**Searching crystals of space group Amm2 for a crystal with the wanted Young's modulus**

The question is which of 9 crystals of space group Amm2 has a Young's modulus of 190 GPa, within 3 GPa. I calculate the Young's modulus with MACE-MPA-0 in MACE 0.3.16, one candidate at a time. We already have the volume per atom for every candidate from earlier calculations. They are:

```
candidate  volume per atom (Å³)
Co3PtSi4                   12.0
BaSrTa2O6                  13.9
Co5NiSi3                   11.2
Ta2Co5Ir                   12.7
NiPd5Ge3                   15.0
Mn5Ir2Mo                   12.7
FeRuP                      12.5
Pd5PtSi3                   14.6
ScTaGe2O6                  13.9
```

I let earlier results for crystals of space group Amm2 guide the choice. In those, the Young's modulus is mostly lower where the volume per atom is larger.

My first calculation is for Pd5PtSi3 and gives 139 GPa.

Too low, so I move to a smaller volume per atom. ScTaGe2O6 has 13.9 Å³ and comes out at 83 GPa.

The value for ScTaGe2O6 moves away from the target, which shows that the volume per atom is not the whole story. Since the result lies below the target, I pick Co5NiSi3, whose volume per atom is smaller at 11.2 Å³. It gives 191 GPa.

It falls within the tolerance, so this crystal is the one, found after three runs.